**The strain along [100] under uniaxial stress at which Si3Sn6Pb (Cm) reaches a target mean nearest-neighbour distance**

The question here is which strain along [100] under uniaxial stress gives Si3Sn6Pb (Cm) a mean nearest-neighbour distance of 2.568 Å, within 0.001 Å. We calculate the mean nearest-neighbour distance with r2SCAN, using VASP. Only the settings -4.5, -3, -1.5 and 0 % are open to us for calculations.

The search starts at 0 %, where the result is 2.594 Å. The current value is too high, and stretching a crystal usually moves its atoms apart. The next setting is therefore -3 %. It returns 2.577 Å. A straight line through the last two runs reaches the target at about -4.6 %. The nearest available setting is -4.5 %, which gives 2.569 Å. This lies within the tolerance of the target, so the search ends after three runs.